InAlSb2 (P-4m2): solving for the biaxial strain in the (001) plane at a wanted mean nearest-neighbour distance

Target: mean nearest-neighbour distance of InAlSb2 (P-4m2) equal to 2.696 Å within 0.001 Å, varying biaxial strain in the (001) plane. Method PBEsol, code VASP. There are no runs outside -2.25, -1.5, -0.75 and 0 %, so intermediate settings cannot be checked.

The initial calculation at 0 % gives 2.716 Å. The last value is too high, and stretching a crystal usually moves its atoms apart. The next setting is therefore −0.75 %, with a result of 2.710 Å.

A straight line through the last two runs hits the target at about −2.50 %. The nearest available setting is −2.25 %, which gives 2.696 Å. That is close enough to 2.696 Å to be within the tolerance, so no further runs are needed.

Each run mentioned above is listed below, in the order it was performed.

| strain (%) | mean nearest-neighbour distance (Å) |
|---|---|
| 0 | 2.716 |
| −0.75 | 2.710 |
| −2.25 | 2.696 |